Suppose we want a crystal with a minimum direct gap of 1.346 eV, give or take 0.200 eV, among 12 crystals of two elements. We calculate the minimum direct gap of the candidates one by one with PBEsol+D3(BJ), using SIESTA. Earlier calculations already give the mean nearest-neighbour distance of each candidate, as listed in the following table.

```
candidate    structure  mean nearest-neighbour distance (Å)
SnS2            P6_3mc                                2.586
GaN           wurtzite                                1.943
AlN        zinc blende                                1.888
MgO          rock salt                                2.101
AlN           wurtzite                                1.885
CuCl       zinc blende                                2.283
LiC               Immm                                1.720
InTe               R3m                                2.795
LuF3             P-3m1                                2.196
BN            wurtzite                                1.558
KF           rock salt                                2.613
ZnTe          wurtzite                                2.623
```

For crystals of two elements, earlier results show that the mean nearest-neighbour distance and the minimum direct gap mostly move in opposite directions, so that a larger mean nearest-neighbour distance goes with a smaller minimum direct gap. We used this trend to pick the next candidate. First we calculate LuF3, which gives 6.915 eV. That is too high. The next candidate should have a larger mean nearest-neighbour distance, so we choose InTe, with 2.795 Å, and obtain 0.299 eV. Drawing a straight line through the last two results, we expect the target near a mean nearest-neighbour distance of 2.700 Å. The closest remaining candidate is ZnTe (2.623 Å), which yields 1.482 eV. That matches the target of 1.346 eV, and so this crystal is the one sought. The search took three runs in total.